### Finding the biaxial strain in the (0001) plane at which Ta3NbV2N6 (P321) reaches a target mean nearest-neighbour distance

At what biaxial strain in the (0001) plane is the mean nearest-neighbour distance of Ta3NbV2N6 (P321) 2.0358 Å, to within 0.0020 Å? We find out with PBEsol calculations in Quantum ESPRESSO 7.5. Runs are possible only at -1.6, -0.8, 0, +0.8 and +1.6 %.

Starting at 0 %, the calculation returns 2.0460 Å.

With the value too high, the search turns to −0.8 %, because stretching a crystal usually moves its atoms apart. The run gives 2.0370 Å.

That is within the tolerance. The search ends after two runs.